Calculations with LDA in VASP were run on one candidate at a time to find which of 11 crystals that contain aluminium had a formation energy of -0.2161 eV/atom, within 0.0500 eV/atom. For each candidate, volume per atom was available from earlier calculations and is shown here.

```json
[
  {"candidate": "Ti2AlN", "structure": "P6_3/mmc", "volume per atom (Å³)": 12.62},
  {"candidate": "Hf2AlN", "structure": "P6_3/mmc", "volume per atom (Å³)": 15.08},
  {"candidate": "TiAl", "structure": "P4/mmm", "volume per atom (Å³)": 15.36},
  {"candidate": "Sc2AlGaO6", "structure": "Cm", "volume per atom (Å³)": 10.17},
  {"candidate": "Nb6AlAu", "structure": "Pm-3", "volume per atom (Å³)": 17.06},
  {"candidate": "AlIn5Sb6", "structure": "Pm", "volume per atom (Å³)": 32.88},
  {"candidate": "TaAlAgRu", "structure": "F-43m", "volume per atom (Å³)": 15.19},
  {"candidate": "Al3SbP2", "structure": "P3m1", "volume per atom (Å³)": 22.79},
  {"candidate": "GaAlSb2", "structure": "Ima2", "volume per atom (Å³)": 28.31},
  {"candidate": "AlGaSb4P3N3", "structure": "P3m1", "volume per atom (Å³)": 20.71},
  {"candidate": "TiAl", "structure": "R-3m", "volume per atom (Å³)": 15.86}
]
```

Among crystals that contain aluminium, a larger volume per atom had mostly gone with a higher formation energy in earlier results, and the choice was guided by this.

1. The first calculation, for AlIn5Sb6, gave -0.0848 eV/atom.
2. To bring the value down toward the target, GaAlSb2 was taken next for its smaller volume per atom of 28.31 Å³. The result was -0.1247 eV/atom.
3. The last two results, joined by a straight line, suggested a volume per atom of about 17.84 Å³. The next run was therefore for Nb6AlAu, at 17.06 Å³, and gave -0.1570 eV/atom.
4. The result was above the target, so the next candidate had a smaller volume per atom. This was TiAl (P4/mmm) (15.36 Å³), which gave -0.4257 eV/atom.
5. A straight line through the last two results put the target at a volume per atom of about 16.69 Å³. Of the remaining candidates, TiAl (R-3m) came nearest, with 15.86 Å³, and it gave -0.1948 eV/atom.

Its result lay close enough to the target of -0.2161 eV/atom, so this was the crystal that was looked for.